How the share of Zr replaced by W sets the lattice parameter b of ZrO2 (P2_1/c)

Using PET-MAD-S 1.6 in UPET 0.3.1, we will search for the share of Zr replaced by W at which the lattice parameter b of ZrO2 (P2_1/c) comes to 5.2406 Å, allowing a deviation of 0.0100 Å. You cannot pick any value you like here. Runs are possible at 0, 25, 50, 75 and 100 %, and at no other settings.

Starting at 100 %, the result is 4.4385 Å. Because we started at an extreme setting and the result was too low, there is only one direction left to go. Next comes 50 %, which gives 5.0641 Å. From the last two runs, a linear estimate puts the target at roughly 36 %. We take 25 %, the nearest available setting, and obtain 5.2066 Å. That moved toward the target but fell short. The next run is at 0 %, further along, and gives 5.2337 Å. Here the result matches the target of 5.2406 Å within the tolerance, and the search ends.